The question addressed here was at which strain along [001] under uniaxial stress the density of W3MoTe4Se4 (Pmm2) would equal 8.674 g/cm³ to within 0.006 g/cm³. It was answered with PET-MAD-S 1.6+D3(BJ) calculations in UPET 0.3.1. The grid of settings comprised -1, 0, +1 and +2 % only.

A first calculation was made at −1 % and gave 8.773 g/cm³. The value obtained so far was too high. Since stretching a crystal usually lowers its density, the next run used +1 %, which gave 8.675 g/cm³. The result met the target of 8.674 g/cm³ within the tolerance, so no further runs were made.